## Locating a prescribed band gap among crystals that contain magnesium

Among 10 crystals that contain magnesium, a crystal is sought whose band gap lies within 0.2 eV of 4.7 eV. The band gap is obtained candidate by candidate from PBE+D3(BJ) calculations in GPAW. Before the present calculations, LDA had been used to relax the crystal structures.

For all candidates the mean atomic mass is available in advance. The values are as follows.

```
candidate  structure  mean atomic mass (u)
MgZn2CdO4      P-4m2                  41.4
MgTe        P6_3/mmc                  76.0
MgZnO2         P-4m2                  30.4
MgAl2O4       spinel                  20.3
Mg4TeSe2S       Amm2                  51.9
MgZnAl4O8      F-43m                  23.3
MgAl2          P-3m1                  26.1
Mg2SiGeN4       P2_1                  25.7
MgS           P6_3mc                  28.2
LiMg2Sn           Cm                  43.6
```

Within crystals that contain magnesium, earlier results suggest that the band gap is mostly smaller where the mean atomic mass is higher. The candidates are chosen with this in mind. The first candidate is Mg2SiGeN4, whose band gap comes out as 3.7 eV. Since the value falls short of the target, the next candidate was chosen with a lower mean atomic mass. This is MgAl2O4, at 20.3 u, and the result was 5.6 eV. The last two results, taken on a straight line, point to a mean atomic mass of approximately 22.9 u. This is best matched among the remaining crystals by MgZnAl4O8, with 23.3 u. The result was 4.8 eV. This identifies the crystal sought, and no further candidates need to be examined.